The study seeks the biaxial strain in the (0001) plane at which BaTiO3 (R3m) has a mean nearest-neighbour distance of 2.0442 Å, within 0.0006 Å. We run PET-MAD-S 1.6+D3(BJ) in UPET 0.3.1 to find it. Runs are available at 0, +1.5, +3 and +4.5 % and at no other setting.

We start at 0 % and obtain 2.0525 Å.

With the first run at an end setting already too high, the search continues in the one direction left open. It tries +3 % and obtains 2.0442 Å. The value is close enough to the target, so the search concludes after two runs.